Locating a required mean nearest-neighbour distance among crystals that contain aluminium

Which of these 13 crystals that contain aluminium reaches a mean nearest-neighbour distance of 1.8522 Å, within 0.0300 Å? Candidates are calculated singly with PET-OMat-S+D3(BJ) in UPET.

The candidates, with their known mean atomic mass:

```
candidate   structure  mean atomic mass (u)
InAlSb2           R3m                 96.33
Al4GaAs4P         R3m                 50.83
Al5AsP4           I-4                 33.37
Al8Se5S3         P3m1                 44.18
Sc3AlInN5        Imm2                 34.67
Al2O3             R-3                 20.39
AlInSe3           R32                 75.74
NbAlO4          I-4m2                 30.65
AlGa2In3N6       P31m                 49.58
AlAgCl4          C2/m                 46.11
AlN          P6_3/mmc                 20.49
Al3B3P2N4        Amm2                 19.28
YScAlN3          Imm2                 33.81
```

Guide: in earlier results for crystals that contain aluminium, the mean nearest-neighbour distance is mostly larger where the mean atomic mass is higher.

Candidate 1 is AlAgCl4, which gives 2.3884 Å.

This is too high, so a crystal with a lower mean atomic mass comes next: Al3B3P2N4, with a mean atomic mass of 19.28 u. It gives 1.6194 Å.

Linear estimate from the last two results: a mean atomic mass of about 27.40 u. The closest remaining candidate is NbAlO4, at 30.65 u. It gives 1.9338 Å.

Too high, so the next pick has a lower mean atomic mass: AlN, 20.49 u, giving 1.9005 Å.

Since the value is too high, Al2O3 follows, its mean atomic mass being lower at 20.39 u. It yields 1.8524 Å.

This crystal meets the tolerance and ends the search.